Which of 17 crystals that contain lithium has a transverse speed of sound of 3.5 km/s, within 0.1 km/s? We calculated the transverse speed of sound with r2SCAN in GPAW 26.7.0, one candidate at a time.

Values of the volume per atom from earlier calculations are collected for all candidates in the following table.

| candidate | structure | volume per atom (Å³) |
|---|---|---|
| LiBr | wurtzite | 25.34 |
| LiAl2Rh | Heusler | 13.57 |
| RbLiS | P6_3/mmc | 25.19 |
| LiScRhSb | F-43m | 16.55 |
| LiI | rock salt | 27.45 |
| LiMgSn | half-Heusler | 21.76 |
| LiAlGe | half-Heusler | 17.88 |
| LiMgPtSn | F-43m | 16.78 |
| Li2CuSn | F-43m | 15.44 |
| LiSb | P4/mmm | 21.74 |
| LiZn | Fd-3m | 14.25 |
| LiZnSb | half-Heusler | 21.24 |
| Li2TlPb | Heusler | 21.40 |
| Li2Ga2TeS3 | C2 | 22.34 |
| NaLiCl2 | P4/mmm | 19.64 |
| LiMg | P4/mmm | 20.34 |
| LiAl | Fd-3m | 16.06 |

Earlier results establish a tendency within crystals that contain lithium: those with a larger volume per atom mostly have a lower transverse speed of sound. The candidates were chosen with this in mind.

The search started with LiScRhSb, whose transverse speed of sound comes out as 2.9 km/s. The value lies below the target. The next candidate, LiZn, has a smaller volume per atom of 14.25 Å³ and gives 2.7 km/s. The outcome for LiZn does not follow the rule of thumb, suggesting that the volume per atom accounts for only part of the variation. As the result falls short of the target, we turned to a crystal with a smaller volume per atom, namely LiAl2Rh (13.57 Å³), which yields 3.6 km/s. With the tolerance met, this crystal is identified as the one sought.